We sought, among 9 films that contain phosphorus, one with an ionisation energy of 5.381 eV, within 0.020 eV. The ionisation energy was calculated for one candidate at a time, using PBEsol in the unnamed plane-wave code. Values of the mean nearest-neighbour distance from earlier calculations are available for all candidates and are collected in the table below.

```
candidate	crystal structure	film	mean nearest-neighbour distance (Å)
AlIn4Sb2P3(010)	Cm	8.5 Å	2.5205
AlGa4InAs2P4(010)	Cm	5.9 Å	2.3798
In5Sb2AsP2(11-20)	R3m	4.4 Å	2.5822
In2AsP(110)	–	9 Å, P at the surface	2.5632
AlGa4As3P2(100)	I-4m2	5.9 Å	2.3885
CdPbAsP(010)	Cc	4.3 Å	2.5391
Ga4Sb2AsP(11-20)	–	8 Å, P at the surface	2.4493
SrCaCu2P2(11-20)	P-3m1	6.0 Å	2.4650
Al3AsP2(010)	Imm2	5.9 Å	2.3602
```

For films that contain phosphorus, earlier results indicate that the ionisation energy is mostly lower where the mean nearest-neighbour distance is larger. This served as a guide in the search.

Starting with AlIn4Sb2P3(010), we obtain an ionisation energy of 5.026 eV. The result falls short of the target. Moving to a smaller mean nearest-neighbour distance, we calculated Ga4Sb2AsP(11-20) (2.4493 Å) and obtained 4.823 eV. This step, to Ga4Sb2AsP(11-20), went against the rule of thumb, indicating that the mean nearest-neighbour distance alone does not decide. The search was continued. Next, Al3AsP2(010) was chosen for its smaller mean nearest-neighbour distance of 2.3602 Å, since the previous value was too low. It yields 5.370 eV. Accordingly, this is the crystal being sought, found after three runs.